LuYO3 (P3m1): the biaxial strain in the (0001) plane needed for a wanted volume per atom

Question: what biaxial strain in the (0001) plane gives LuYO3 (P3m1) a volume per atom of 13.551 Å³, within 0.040 Å³? The runs below use PBE as implemented in GPAW 26.7.0. Available settings: -3, -1.5, 0, +1.5 and +3 %. Calculations at other settings are not possible.

The first run, at -3 %, gives 13.001 Å³. So far the result is too low. Because stretching a crystal usually gives it more volume, the next run used 0 %. It gives 13.366 Å³.

A straight line through the last two runs reaches the target at about +1.5 %. The nearest available setting is +1.5 %, which gives 13.549 Å³. This result lies within the tolerance of the target, and I stop after three runs.